Tuning the mean nearest-neighbour distance of Ba2SiO4 (Pnma) through the biaxial strain in the (010) plane

The aim is to find the biaxial strain in the (010) plane that brings the mean nearest-neighbour distance of Ba2SiO4 (Pnma) to 1.934 Å within 0.001 Å. We calculate this with PET-OMAD-S in UPET. We compute this quantity only at -1.5, -0.75, 0, +0.75 and +1.5 %.

The first run, at 0 %, gives 1.930 Å. With the current value too low, we turn to +0.75 %, because stretching a crystal usually moves its atoms apart. This run yields 1.934 Å. With this value inside the tolerance around the target of 1.934 Å, the search concludes.